Search over share of Si replaced by Hf for a wanted mean nearest-neighbour distance of Si3Ge3N8 (C2)

At which share of Si replaced by Hf does the mean nearest-neighbour distance of Si3Ge3N8 (C2) come to 1.803 Å, within 0.010 Å? Calculations with PET-MAD-S 1.6+D3(BJ), run in UPET, are used to settle this. Runs are possible only at the following settings: 0, 33.3, 66.7 and 100 %.

At 33.3 %, the starting point, the result is 1.770 Å. Because the result is too low and one run cannot tell which way to go, 66.7 % is tried as a second setting, giving 1.834 Å. Between 33.3 % and 66.7 %, two neighbouring settings, the result crosses the target of 1.803 Å, although neither run lands within the tolerance. The workflow reports 66.7 % as the closest, with 1.834 Å, and notes that interpolating linearly between the two results gives about 51 %.